# Identification of a crystal with a given band gap among crystals of three elements

The search concerned 12 crystals of three elements. A band gap of 4.363 eV, with a tolerance of 0.200 eV, was to be found, and the candidates were calculated one at a time at the HSEsol level with VASP 6.6.1. The crystal structures had been relaxed beforehand with PBEsol. Known values of the mean atomic mass for the candidates are listed as follows.

```
candidate,structure,mean atomic mass (u)
TiCdN2,R-3m,47.1
BaHg2P2,P-3m1,120.1
NaSnSb,P4/nmm,87.8
YVO4,I4_1/a,34.0
ZnGa2Te4,I-4,102.2
Ba3GeO,Pm-3m,100.1
AlBAs2,R3m,46.9
Mg3ZnO4,C2/m,25.3
Na2SO4,Cmcm,20.3
BaFeO3,cubic perovskite,48.2
Mg3ZnO4,Pm-3m,25.3
SiPbC2,P3m1,64.8
```

In earlier results for crystals of three elements, candidates with a higher mean atomic mass mostly showed a smaller band gap. The search is directed accordingly.

1. ZnGa2Te4 was calculated first, yielding a band gap of 1.631 eV.
2. The value falls short of the target. Accordingly, SiPbC2, whose mean atomic mass is lower at 64.8 u, was calculated next and yielded 1.217 eV.
3. Against expectation, the value for SiPbC2 lies further from the target. Evidently the mean atomic mass does not determine the outcome alone. The search was continued. Since the last result was too low, a candidate with a lower mean atomic mass was taken. For Mg3ZnO4 (C2/m) (25.3 u), 5.003 eV was obtained.
4. A linear estimate from the last two results placed the target at a mean atomic mass of about 32.0 u. The nearest candidate left was YVO4 (34.0 u), which gave 4.245 eV.

This crystal is therefore the one that was sought, and the search is ended.